Task: find the share of Ga replaced by In at which the density of Ga3As2P (Imm2) reached 5.01 g/cm³, within 0.02 g/cm³. Calculations were run with PBE in the unnamed plane-wave code. Settings available for the runs: 0, 33.3, 66.7 and 100 %. Nothing in between could be run.

Started at 100 %. Result: 5.10 g/cm³. The first run had used a setting at one end of the range, and its result was too high. Only settings on one side were left, so 33.3 % came next. It gave 4.91 g/cm³.

A linear estimate placed the target at about 68 %. The run was made at 66.7 % instead, as the nearest possible setting, and gave 5.02 g/cm³. The result lay within the tolerance, so the search stopped there.